The search covers 8 films with (11-20) faces. The target is an ionisation energy of 5.69 eV with a tolerance of 0.10 eV, and each candidate is calculated singly with PBE0@PBE in GPAW. The atomic positions and cell shapes had been optimised with PBE in advance. The starting point is the band gap of each candidate, taken from earlier calculations. The table lists them.

| candidate | crystal structure | film | band gap (eV) |
|---|---|---|---|
| Sr2NF(11-20) | R-3m | 3.8 Å | 1.976 |
| BaMg2P2(11-20) | P-3m1 | 13.2 Å | 2.773 |
| BaSb2O6(11-20) | P-31m | 10.8 Å | 4.628 |
| LiTaO3(11-20) | R3c | 10.4 Å | 5.973 |
| AlBN2(11-20) | P3m1 | 8.6 Å | 4.625 |
| GaAlP2(11-20) | P3m1 | 9.7 Å | 3.003 |
| AgBiS2(11-20) | R-3m | 8.1 Å | 2.353 |
| ZnCdSe2(11-20) | P3m1 | 6.3 Å | 3.436 |

Among films with (11-20) faces, the band gap and the ionisation energy mostly rise together, according to earlier results. The search uses this relation.

The first candidate is AlBN2(11-20). Its ionisation energy comes out as 6.39 eV. Since the result is too high, a candidate with a smaller band gap is chosen. ZnCdSe2(11-20) has a band gap of 3.436 eV and gives 6.88 eV. Contrary to the expected trend, ZnCdSe2(11-20) takes the value further from the target. This shows that the band gap is not the only factor. The search continues. Since the result is too high, a candidate with a smaller band gap is chosen. AgBiS2(11-20) has a band gap of 2.353 eV and gives 5.68 eV. This crystal is therefore the one sought, and the search ends.